In this part we want to find which of 9 point defects in crystals that contain scandium has a defect formation energy of 4.792 eV, within 0.300 eV. The defect formation energy is calculated for one candidate at a time with PET-OMat-S in UPET 0.3.1.

For each candidate, the outward shift of the neighbours is known from previous calculations:

| candidate | crystal structure | defect | mean outward shift of neighbours (Å) |
|---|---|---|---|
| Sc5PN4 | R-3m | Sc vacancy (site 3 of 3), cell of 29 atoms | 0.16 |
| YSc2N3 | P4/mmm | Y vacancy, cell of 47 atoms | 0.09 |
| ScIr2 | cubic Laves | Ir-on-Sc antisite, cell of 24 atoms | -0.06 |
| Sc2InN3 | I4/mmm | Sc vacancy, cell of 29 atoms | 0.17 |
| ScAlGa2O6 | R3 | Sc vacancy, cell of 39 atoms | 0.13 |
| Sc2AlInN4 | Pmm2 | In vacancy, −1.6% biaxial strain in the (001) plane, cell of 31 atoms | 0.03 |
| ScAlN2 | P4/mmm | Sc vacancy, cell of 63 atoms | 0.04 |
| ScInO3 | R32 | In-on-Sc antisite, cell of 40 atoms | 0.05 |
| ScZrGa2Ge2 | Amm2 | Sc-on-Ge antisite (next to 4 Ga, 2 Ge, 4 Sc and 2 Zr), cell of 36 atoms | 0.00 |

For point defects in crystals that contain scandium, a larger outward shift of the neighbours usually goes along with a higher defect formation energy, based on earlier results. This helped us choose the next candidate. We started with the Sc vacancy in ScAlGa2O6, which gives 12.390 eV. This is higher than we want, so we went to the Sc-on-Ge antisite in ScZrGa2Ge2, whose outward shift of the neighbours of 0.00 Å is smaller. We get 0.150 eV. Following a straight line through the last two points, the target should be at an outward shift of the neighbours of roughly 0.05 Å. The In-on-Sc antisite in ScInO3 (0.05 Å) is the closest remaining candidate, and it gives 4.856 eV. That is close enough, so this is the one.